**A search among crystals of space group P3m1 for a specified minimum optical phonon frequency**

Among 8 crystals of space group P3m1, a crystal with a minimum optical phonon frequency of 67 cm⁻¹, within 3 cm⁻¹, is sought. The candidates are calculated individually with PET-OMat-S in UPET 0.3.1. The bulk modulus of each candidate is known from earlier calculations and is listed below.

| candidate | bulk modulus (GPa) |
|---|---|
| TiAl2W3C2 | 184 |
| SiSn2Pb5 | 31 |
| Ti4WCN4 | 266 |
| TaSnPbC | 61 |
| V3WSi2C2 | 208 |
| ScAlSb2 | 42 |
| Al2Ga2PN3 | 137 |
| Zn2Hg2TeS3 | 49 |

Previous calculations on crystals of space group P3m1 show that a higher minimum optical phonon frequency is mostly found together with a higher bulk modulus. The next candidate is chosen with this in mind.

1. The search starts with V3WSi2C2, and the result is 99 cm⁻¹.
2. The value lies above the target. Moving to a lower bulk modulus, the next choice is TaSnPbC (bulk modulus: 61 GPa), with the result 30 cm⁻¹.
3. On a linear estimate from the last two results, a bulk modulus of roughly 140 GPa is required. The nearest remaining candidate is Al2Ga2PN3, at 137 GPa, which yields 84 cm⁻¹.

The search is concluded without success. On the evidence so far, and following the rule that directed the search, a bulk modulus between 61 GPa and 137 GPa would be required. No candidate yet untried lies in that interval. The result nearest to it was 84 cm⁻¹, obtained for Al2Ga2PN3.